Finding the pressure that gives MnCo2 (CdI2 type) a desired lattice parameter c

At which pressure does the lattice parameter c of MnCo2 (CdI2 type) come to 5.9212 Å, within a tolerance of 0.0020 Å? To answer this, a series of PBEsol calculations was run in Quantum ESPRESSO 7.5. Calculations are available only at 0, 2.5, 5 and 7.5 GPa, so the answer can be given only in terms of these settings.

Starting at 0 GPa, the first run returns 5.9366 Å.

The value obtained so far is too high, and since pressure usually shortens the lattice parameters, the next run was placed at 5 GPa, which gave 5.9051 Å.

Drawing a straight line through the two most recent runs places the target at roughly 2.4 GPa, so the next run is made at the nearest available setting, 2.5 GPa, and gives 5.9205 Å.

Since this agrees with the target of 5.9212 Å within the tolerance, no further runs are needed.